## A search among crystals that contain oxygen for a given maximum zone-centre phonon frequency without LO shift: progress report

This search covers 12 crystals that contain oxygen. The aim is a maximum zone-centre phonon frequency without LO shift of 927.52 cm⁻¹, with a tolerance of 10.00 cm⁻¹, and the maximum zone-centre phonon frequency without LO shift is computed with SevenNet-0+D3(BJ) in SevenNet for one candidate at a time. Earlier calculations already give the mean nearest-neighbour distance for every candidate. These values are collected here.

| candidate | structure | mean nearest-neighbour distance (Å) |
|---|---|---|
| AlGaCu2O4 | C2/m | 1.8871 |
| BaHf2PbO6 | Imm2 | 2.1764 |
| NaTa3O8 | Pmmn | 1.9089 |
| TiZn2SnO6 | R3 | 1.9716 |
| Ba3ZrSn2O9 | P-3m1 | 2.2564 |
| Zr2TiPb3O9 | Pm | 2.0708 |
| Ba3Zr2HfO9 | P4/mmm | 2.2743 |
| Sc2SiGeO7 | Cm | 1.7565 |
| KLiTa2O6 | R3 | 2.0249 |
| Li6PIO5 | F-43m | 1.8761 |
| SiO2 | P6_322 | 1.6174 |
| Sr2ZrPbO6 | Fm-3m | 2.2615 |

Among crystals that contain oxygen, a larger mean nearest-neighbour distance has mostly gone together with a lower maximum zone-centre phonon frequency without LO shift in earlier results. That trend helps decide which candidate to try next.

1. Our first calculation was for Ba3ZrSn2O9. Its maximum zone-centre phonon frequency without LO shift is 752.19 cm⁻¹.
2. This falls short of the target. A candidate with a smaller mean nearest-neighbour distance is needed, and KLiTa2O6, with a mean nearest-neighbour distance of 2.0249 Å, gives 931.38 cm⁻¹.

This is within the tolerance, so this crystal is the one sought.